## Finding the biaxial strain in the (001) plane that gives Ta5NbN3 (Cm) its desired mean nearest-neighbour distance

Calculations with r2SCAN, performed in VASP, are used to locate the biaxial strain in the (001) plane at which Ta5NbN3 (Cm) has a mean nearest-neighbour distance of 2.149 Å, within 0.001 Å. Within this study, a crystal can be computed at -1, 0, +1 and +2 % only.

An initial run is made at +1 %, and it gives 2.156 Å. It is well established that stretching a crystal usually moves its atoms apart. As the current result was too high, the setting -1 % was the sensible next choice, and it returned 2.143 Å. A straight line through the last two runs reaches the target at about -0.1 %. The nearest available setting is 0 %, which gives 2.149 Å. The value is acceptably close to 2.149 Å, and no further runs are required.

For reference, all of the runs discussed so far are collected in the following table, in the sequence in which they were made.

| strain (%) | mean nearest-neighbour distance (Å) |
|---|---|
| 1 | 2.156 |
| -1 | 2.143 |
| 0 | 2.149 |